Among 9 crystals that contain aluminium, the aim is to find a crystal with a minimum direct gap of 0.328 eV, within 0.050 eV. Each candidate is calculated in turn, using WC in GPAW. Structural relaxation was carried out earlier with HSE06, and the relaxed structures served as input for these calculations.

The following table lists the known mean atomic mass of each candidate.

| candidate | mean atomic mass (u) |
|---|---|
| AlGa3Ag4Te8 (C2) | 106 |
| AlInP2 (I-42d) | 51 |
| AlGa3Ag4S8 (C2) | 58 |
| AlSiP3 (Pnma) | 30 |
| AlAgO2 (P6_3/mmc) | 42 |
| AlInP2 (P3m1) | 51 |
| Al2BAs3 (Imm2) | 48 |
| InAlSb2 (P3m1) | 96 |
| AlBPN (P3m1) | 21 |

In earlier results for crystals that contain aluminium, crystals whose mean atomic mass is higher mostly have a minimum direct gap that is smaller, which serves as a guide for the selection. For Al2BAs3, the first crystal calculated, the minimum direct gap is 0.940 eV. With the last result too high, AlGa3Ag4S8 is chosen next for its higher mean atomic mass of 58 u. Its calculation gives 1.148 eV. Here the rule of thumb fails: AlGa3Ag4S8 moves the result away from the target, showing that the mean atomic mass alone does not determine it. The workflow continues with another candidate. Since the result lies above the target, a crystal with a higher mean atomic mass is taken next: InAlSb2, at 96 u, which gives 0.353 eV. Since the result lies within the tolerance around the target of 0.328 eV, this crystal is the one sought, and the search is complete.